At which share of Sb replaced by As does the lattice parameter c of LiAgSnSb2 (P-4m2) come to 5.88 Å, within 0.02 Å? To answer this, PBE+D3 calculations are run in CP2K at several settings. Calculations are possible at 0, 25, 50, 75 and 100 %. Settings in between these values are not covered.

A first run is made at 25 %. It gives 6.09 Å. That is higher than needed. To find out which way to go, a second run is made at 50 %, with the result 6.02 Å. The last two results define a straight line that reaches the target at about 100 %. Since the closest setting available is 100 %, the next run uses it and gives 5.88 Å. With this result inside the tolerance, the workflow stops, having used three runs in total.